Which of the crystals that contain indium comes closest to the wanted band gap

Among 11 crystals that contain indium, one is sought whose band gap equals 3.402 eV to within 0.100 eV. Candidates are calculated one by one with G0W0@PBEsol in VASP. All structures had been relaxed with r2SCAN before these calculations.

Listed below is the mean atomic mass, already available, for each candidate.

```
candidate   structure  mean atomic mass (u)
InAu        CsCl type                155.89
ZnInSiN3           Cc                 41.72
Ga2InBN4         P3m1                 40.14
AlGa2In3P6         Pm                 58.06
InCdS2Cl         P2/m                 65.36
AlInAs2         P-4m2                 72.91
ScAl2InN4        P2/m                 33.72
AlInSbAs         Pmm2                 84.62
Al5InN6        P4/mmm                 27.81
InHO2          Pmn2_1                 36.96
Sc3AlInN5          Cm                 34.67
```

Previous results for crystals that contain indium relate the two properties. Those with a higher mean atomic mass mostly have a smaller band gap, and this directs the choice.

The search starts with AlGa2In3P6, which gives 1.749 eV. To raise the value, a candidate with a lower mean atomic mass is taken: Al5InN6, at 27.81 u. The result is 3.495 eV. This crystal fulfils the condition. The search ends after two runs.